## Screening sheets that contain selenium by electron affinity

To find which of 13 sheets that contain selenium reaches an electron affinity of 4.0 eV within 0.1 eV, calculations with PBE+D3(BJ) in the unnamed code are made candidate by candidate. The band gap of each candidate is known from earlier calculations and is listed below.

| candidate | form | band gap (eV) |
|---|---|---|
| Bi2Se3 | 2 layers | 0.5 |
| SnSeS | 5 layers | 0.7 |
| Hf3Se2S4 | 2 layers | 0.7 |
| Re3Se4Cl | 2 layers | 1.1 |
| WMoSe4 | 4 layers | 0.9 |
| W2Se3S | single layer | 1.7 |
| Sb2Se3 | single layer | 0.8 |
| Sb2TeSeS | 2 layers | 0.6 |
| Bi2TeSe2 | single layer | 1.2 |
| GeSn2Se6 | 2 layers | 0.4 |
| GeAsSe | 3 layers | 1.6 |
| SnSe2 | 2 layers | 0.7 |
| TiPtSnSe6 | 3 layers | 0.5 |

Since earlier results for sheets that contain selenium show a larger band gap mostly going with a smaller electron affinity, the candidates are chosen accordingly. The first candidate is Sb2Se3, and its electron affinity comes out as 4.4 eV. That is too high, so a crystal with a larger band gap comes next: Re3Se4Cl, whose band gap is 1.1 eV. It gives 5.2 eV. Contrary to the rule of thumb, Re3Se4Cl moved the result away from the target. The band gap therefore does not decide everything, and the search continues. Next, because the value is too high, comes W2Se3S, whose band gap of 1.7 eV is larger. Its result is 3.5 eV. On a straight line through the two latest results, the target lies near a band gap of 1.5 eV. Among the remaining candidates, GeAsSe (1.6 eV) is closest and yields 4.0 eV. The crystal thus meets the target within the tolerance, and the search ended.